This record follows a search for the strain along [001] under uniaxial stress that brings the volume per atom of AlSb (zinc blende) to 29.74 Å³, within 0.02 Å³. All runs used SCAN in VASP. Results can be looked up for the settings -1.5, 0, +1.5 and +3 %, but not for any intermediate setting.

Starting at 0 %, we obtain 29.40 Å³.

Given that the value is too low and that stretching a crystal usually gives it more volume, the appropriate next setting is +3 %. It yields 29.73 Å³.

That is close enough to the target of 29.74 Å³, and the search ends after two runs.